How the strain along [110] under uniaxial stress can be chosen to give La2CuO4 (I4/mmm) a required mean nearest-neighbour distance

The task is to find the strain along [110] under uniaxial stress at which La2CuO4 (I4/mmm) has a mean nearest-neighbour distance of 2.2089 Å, allowing a deviation of 0.0010 Å. To do so, we perform calculations with PBEsol in Quantum ESPRESSO 7.5. The calculations can be carried out only at the following settings: 0, +1.2, +2.4 and +3.6 %.

The first run, at 0 %, gives 2.1952 Å. The current value is too low. From physics we expect the following: stretching a crystal usually moves its atoms apart. Following this, we continue with +2.4 % and obtain 2.2084 Å. Since this value is close enough to the target of 2.2089 Å, the search is complete. It took two runs.